We look for a crystal among 10 crystals of space group Imm2 that contain oxygen whose mean nearest-neighbour distance is 1.58 Å, within 0.01 Å. The mean nearest-neighbour distance is calculated with PBE, using VASP, for one candidate after the other. Before the search begins, the mean atomic mass is known for every candidate. The table lists these values.

| candidate | mean atomic mass (u) |
|---|---|
| Ti2NbSnO8 | 36 |
| BaSrTi2O6 | 42 |
| Mg3ZnO4 | 25 |
| NbInO4 | 45 |
| ZnCu3O4 | 40 |
| BaSrZr2O6 | 50 |
| NaNO2 | 17 |
| KLi2AuO2 | 47 |
| HfTi3O8 | 38 |
| BaSrHf2O6 | 68 |

For crystals of space group Imm2 that contain oxygen, a higher mean atomic mass has mostly gone together with a larger mean nearest-neighbour distance in earlier results, and this helps us decide which candidate to try.

For HfTi3O8, the first candidate, the calculated mean nearest-neighbour distance is 1.97 Å.

Too high. The next choice is NaNO2, with a lower mean atomic mass of 17 u, and it yields 1.58 Å.

With a result this close to 1.58 Å, this crystal is the answer, found after two runs.